The goal is an electron affinity of 3.76 eV, within 0.06 eV. There are 10 films with (100) faces to choose from, and each is calculated with PBE in VASP 6.6.1 only when needed.

From earlier calculations, the band gap is already known for each candidate:

| candidate | crystal structure | film | band gap (eV) |
|---|---|---|---|
| Si2CN4(100) | Aea2 | 13.8 Å | 3.741 |
| In5Sb2As3(100) | Imm2 | 9.0 Å | 0.736 |
| Zn4CdS5(100) | I-4m2 | 3.9 Å | 2.428 |
| NaTaO3(100) | Cmcm | 7.2 Å | 3.941 |
| In3SbAsP(100) | Imm2 | 11.1 Å | 0.425 |
| InCuSe2(100) | Pmn2_1 | 4.1 Å | 0.510 |
| Na5I2Cl3(100) | C2/m | 12.3 Å | 3.696 |
| MgSiN2(100) | Pna2_1 | 13.3 Å | 2.197 |
| BiF3(100) | Pnma | 9.8 Å | 4.438 |
| Zn2CdS3(100) | I-4m2 | 5.9 Å | 1.972 |

To pick the next candidate, we use a trend seen in earlier results for films with (100) faces: a larger band gap mostly comes with a smaller electron affinity. First, InCuSe2(100) is calculated, giving 4.42 eV. With the value above the target, MgSiN2(100) is chosen for its larger band gap of 2.197 eV. It yields 2.59 eV. Taking a straight line through the last two points, the target falls at a band gap of about 1.118 eV. Nearest among the rest is In5Sb2As3(100) at 0.736 eV, giving 4.02 eV. Since the result is too high, we pick a crystal with a larger band gap, namely Zn2CdS3(100) (1.972 eV), and get 3.89 eV. Here the search comes to an end without finding a suitable crystal. Based on the results and on the rule used to choose candidates, a band gap between 1.972 eV and 2.197 eV would be needed, but none of the untried candidates has one. For reference, the closest result was for Zn2CdS3(100), at 3.89 eV.